Which strain along [001] under uniaxial stress gives InSb (zinc blende) a mean nearest-neighbour distance of 2.8560 Å, to within 0.0006 Å? We find out by calculating with PBE in GPAW. The runs are limited to -2, -1, 0, +1 and +2 %, and nothing in between.

The first run, at 0 %, gives 2.8618 Å. Right now we are too high. Here the physics helps: stretching a crystal usually moves its atoms apart. That points us to -1 %, which gives 2.8591 Å. A straight line through the last two runs hits the target at about -2.1 %. The nearest setting we can use is -2 %, and it gives 2.8564 Å. We are within the tolerance now, so we can stop. In total it takes three runs.